At which share of Cu replaced by Co does the bulk modulus of Cu (fcc) reach 204.52 GPa, within 4.00 GPa? We answer this with MACE-MPA-0 calculations in MACE. The available settings are 0, 25, 50, 75 and 100 %, and no others can be used for a run.

At 0 %, the starting point, the result is 130.80 GPa. The first run used a setting at one end of the range, and its value came out too low. That leaves only settings on one side, so the next run uses 50 %, which gives 162.66 GPa. We keep going the same way, to 75 %, and obtain 184.75 GPa. Fitting a straight line through the last two results gives about 97 %. The next run is at 100 %, as close as we can get, and it gives 206.18 GPa. This is close enough to 204.52 GPa, so the search is complete after four runs.